ZrTiPb2O6 (P4mm): adjusting biaxial strain in the (001) plane to reach a wanted strain normal to the plane

At what biaxial strain in the (001) plane does the strain normal to the plane of ZrTiPb2O6 (P4mm) come to 4.460 %, within 0.400 %? Calculations with LDA in Quantum ESPRESSO will settle this. We should keep in mind that runs can only be made at the following settings: -2.4, -1.2, +1.2 and +2.4 %.

Starting at -1.2 %, we find 1.949 %. The value so far is too low. Since a crystal that is stretched in a plane usually gets thinner across it, the next setting should lie on the side this indicates, and so we take -2.4 %, which gives 4.514 %.

With this the target of 4.460 % is reached within the tolerance, and the search ends after two runs. Between the runs, by interpolation, precisely 4.460 % corresponds to about -2.37 %.